Runs with PBE in the unnamed code are used to pin down the share of Ba replaced by Sr at which the lattice parameter a of BaAg2As2 (I4/mmm) equals 4.4986 Å, to within 0.0030 Å. We can run at 0, 25, 50, 75 and 100 % and at no other settings.

We begin at 25 %, which gives 4.5041 Å. That is too high, and one run does not show which way to go, so a second run is made at 75 %. It gives 4.4389 Å. Since the results at 25 % and 75 % bracket the target, we try 50 %, which lies between them, and get 4.4899 Å. No setting hits the target. 25 % and 50 % are neighbours and 4.4986 Å lies between their results, but neither is within the tolerance. Closest is 25 % at 4.5041 Å. A straight line between the two reaches 4.4986 Å at about 35 %.